**Setting the minimum direct gap of KBaZrNbO6 (F-43m) through adjustment of the biaxial strain in the (001) plane**

For KBaZrNbO6 (F-43m), the biaxial strain in the (001) plane is sought at which the minimum direct gap equals 2.804 eV within 0.006 eV. The search uses SCAN as implemented in GPAW. Prior to these calculations, all structures had been relaxed using PBEsol. Only the settings -0.8, 0, +0.8 and +1.6 % are available for these runs.

Run one is made at 0 % and gives 2.856 eV. The value is too high. With only one point there is no indication of direction, so a second run follows at +0.8 %, giving 2.803 eV. The result is within tolerance, which concludes the search. By interpolation between the calculated points, the value would equal 2.804 eV at roughly +0.785 %.